Here we have 10 films that contain gallium, and we want the one whose electron affinity is 3.80 eV, within 0.05 eV. We'll compute electron affinity candidate by candidate with HSE06@PBE in GPAW 26.7.0. The atomic positions and cells were relaxed with PBEsol first. From earlier calculations we already know the band gap for every candidate. The table lists them.

| candidate | crystal structure | film | band gap (eV) |
|---|---|---|---|
| AlGa2N3(11-20) | P3m1 | 7.9 Å | 3.01 |
| Ga2InP3(11-20) | P3m1 | 5.9 Å | 1.12 |
| Ga2AsP(100) | Pmn2_1 | 7.9 Å | 1.71 |
| Al2Ga2AsP2Cl3(100) | – | 10 Å, As at the surface | 2.02 |
| Ga2SeS(100) | Pmn2_1 | 5.6 Å | 0.98 |
| AlGa3In2As6(10-10) | P31m | 12.3 Å | 1.64 |
| AlGaSbP(11-20) | R3m | 8.2 Å | 1.43 |
| Ga3AlN4(11-20) | P3m1 | 7.9 Å | 3.20 |
| Al2GaInN4(11-20) | P3m1 | 8.1 Å | 2.41 |
| Al2Ga4BiSbP4(11-20) | – | 8 Å, Bi at the surface | 1.41 |

So to pick the next candidate, we lean on what earlier results show for films that contain gallium: those with a larger band gap mostly have a smaller electron affinity.

Our first calculation is for AlGa2N3(11-20), and it gives 3.51 eV. This is too low. A crystal with a smaller band gap is next. This is Al2GaInN4(11-20), with a band gap of 2.41 eV. It gives 3.79 eV. That matches the target of 3.80 eV within the tolerance, so this crystal is the one we wanted.